We want to find the biaxial strain in the (001) plane at which Ga2AsP (P-4m2) has a mean nearest-neighbour distance of 2.3909 Å, within 0.0020 Å. To find it, we use calculations with WC, carried out in GPAW 26.7.0. Calculations are available only at the following settings: -2, -1, 0, +1 and +2 %.

Our starting point is 0 %, which gives 2.4050 Å.

The value so far is too high. Since stretching a crystal usually moves its atoms apart, the next setting should lie on the side this indicates, so we try -2 %. It gives 2.3877 Å.

Since the target falls between the values at -2 % and 0 %, we try -1 %, which lies between them, and obtain 2.3963 Å.

Neither -2 % nor -1 % reaches 2.3909 Å within the tolerance, although the target lies between their results and no setting lies between them. We therefore report -2 %, with 2.3877 Å, as the closest. Linear interpolation suggests the target would be met at about -1.6 %.